At what biaxial strain in the (0001) plane does LaCuO2 (R-3m) reach a volume per atom of 18.192 Å³, to within 0.030 Å³? Calculations with PBE in VASP can settle this. You can't pick an arbitrary value here. Runs are possible only at -1.5, -0.75, 0, +0.75 and +1.5 %.

At +1.5 % the result is 18.718 Å³. At this point the result is too high. The physics helps here: stretching a crystal usually gives it more volume. So 0 % is the sensible next step, and it returns 18.368 Å³.

Fitting a straight line to the last two runs suggests −0.75 %. The closest setting on offer is −0.75 %, and the result is 18.194 Å³. That meets the target within the tolerance, and the search ends here.